Task: find the biaxial strain in the (001) plane at which the density of MgO2 (Pa-3) reaches 3.55 g/cm³, within 0.02 g/cm³. Calculations with HISS in the unnamed plane-wave code. Runs are available only at -4.5, -3, -1.5 and 0 %.

Run 1, at −4.5 %: 3.58 g/cm³. The result is too high, and stretching a crystal usually lowers its density. That points to −1.5 %, which was run next and gives 3.43 g/cm³. The results at −4.5 % and −1.5 % enclose the target, so −3 % is next. Result: 3.50 g/cm³. No setting meets the tolerance. −4.5 % and −3 % are neighbouring settings and the target of 3.55 g/cm³ lies between their results, but neither is close enough. Closest: −4.5 %, at 3.58 g/cm³. Linear interpolation between the two reaches the target at about −3.9 %.

The runs so far are listed below in chronological order.

| strain (%) | density (g/cm³) |
|---|---|
| −4.5 | 3.58 |
| −1.5 | 3.43 |
| −3 | 3.50 |